Which of these 10 crystals of space group P1 has a band gap of 0.5 eV, give or take 0.1 eV? We go through them one by one, computing the band gap with PBEsol in VASP.

Earlier calculations provide the formation energy for all of the candidates, collected in this table:

| candidate | formation energy (eV/atom) |
|---|---|
| Ba2PbAs2O8 | -2.041 |
| HfSn3Se8 | -0.442 |
| Zr3HfSe8 | -1.262 |
| ZrHf2SnO8 | -3.147 |
| MgZnCd2TeSe3 | -0.672 |
| SiGeSnO6 | -1.983 |
| Be2SiSnSbAs3 | -0.089 |
| HfSi4Ge3O16 | -2.476 |
| Zn2Cd3HgTe6 | -0.341 |
| Li3AlGa2S3O3 | -1.599 |

So, going by earlier results for crystals of space group P1, a higher formation energy mostly means a smaller band gap, and that is how the candidate is chosen.

Our first pick is ZrHf2SnO8. It comes out at 3.4 eV.

The result is too high, so a crystal with a higher formation energy comes next: Li3AlGa2S3O3, with a formation energy of -1.599 eV/atom. It gives 2.4 eV.

The value lies above the target. A crystal with a higher formation energy should help, so Zn2Cd3HgTe6 (-0.341 eV/atom) is next, giving 0.5 eV.

This is the one we wanted, and the search ends after three runs.